# A search over the pressure for a target volume per atom of ZnHgS2 (R3m)

At which pressure does ZnHgS2 (R3m) attain a volume per atom of 21.98 Å³ within 0.10 Å³? I address this question with PBE in VASP. Calculations were feasible at 0, 2, 4 and 6 GPa and at no other setting.

I begin at 0 GPa, where I find 23.42 Å³. At this point my result was too high. It is known that pressure lowers the volume per atom, so the next setting I chose was 4 GPa, and it yielded 22.04 Å³. This is close enough to 21.98 Å³ to meet the tolerance, and I stopped there.